Matching a wanted ionisation energy within films that contain fluorine

We search 10 films that contain fluorine for an ionisation energy of 7.738 eV, allowing 0.200 eV. The ionisation energy of each candidate is computed separately with LDA in GPAW 26.7.0. Before these calculations, all structures were relaxed with a different method, PBEsol. Earlier calculations give the band gap of each candidate:

| candidate | crystal structure | film | band gap (eV) |
|---|---|---|---|
| Na4H2ClF(11-20) | – | 7 Å, F at the surface | 2.9 |
| MgF2(100) | rutile | 11.6 Å | 6.3 |
| LiSbBr2F2(100) | Pmn2_1 | 3.9 Å | 3.0 |
| K2GeF6(10-10) | P-3m1 | 19.5 Å | 5.8 |
| BaZnAsF(100) | P4/nmm | 8.4 Å | 0.9 |
| SrF2(010) | Pnma | 7.5 Å | 6.2 |
| KSbF6(001) | Fm-3m | 13.6 Å | 5.2 |
| BaSrI2F2(010) | P2_1/m | 9.1 Å | 4.0 |
| SnF2(001) | P4_12_12 | 10.3 Å | 2.8 |
| KF(001) | rock salt | 15.9 Å | 5.5 |

For films that contain fluorine, earlier results link a larger band gap to a higher ionisation energy in most cases. Candidates are picked with this in mind.

The first candidate is BaZnAsF(100), and its ionisation energy comes out as 3.805 eV. Since the value is below the target, we turn to BaSrI2F2(010), with a larger band gap of 4.0 eV. It returns 6.138 eV. The straight line through the last two results reaches the target at a band gap of about 6.1 eV. Next is SrF2(010), whose band gap of 6.2 eV is nearest, and the result is 7.646 eV. The result is close enough to 7.738 eV, and this crystal completes the search.